This section asks which pressure gives Ta4VC5 (C2/m) a mean nearest-neighbour distance of 2.1628 Å, within 0.0007 Å, and answers it with MACE-MPA-0 calculations in MACE 0.3.16. Calculations can be done at 0, 3, 6 and 9 GPa and at no other setting.

A first calculation at 3 GPa yields 2.1681 Å.

It is known that pressure usually brings the atoms closer together. With the current value too high, the search continues at 6 GPa, which yields 2.1632 Å.

This is within the tolerance, and the search ends.